**Tuning the density of NiPt3Si3Ge (Pm) by biaxial strain in the (010) plane**

The task is to locate the biaxial strain in the (010) plane at which NiPt3Si3Ge (Pm) reaches a density of 11.40 g/cm³, with a tolerance of 0.02 g/cm³. Calculations were done with PET-OMat-S in UPET. Runs are available only at -3.6, -2.4, -1.2 and 0 %.

First, at 0 %: 11.14 g/cm³. At this stage the value is too low. Given that stretching a crystal usually lowers its density, -1.2 % is the setting to try. It returns 11.23 g/cm³.

A straight line through the last two runs reaches the target at about -3.5 %. The nearest available setting is -3.6 %, which gives 11.44 g/cm³. The target lies between the results at -3.6 % and -1.2 %, so -2.4 %, between the two, is next. It gives 11.34 g/cm³. The search ends without a match. The target of 11.40 g/cm³ lies between the results for -3.6 % and -2.4 %, two neighbouring settings, but neither is within tolerance. The closest is -3.6 %, with 11.44 g/cm³. A straight line between the two results reaches the target at about -3.1 %.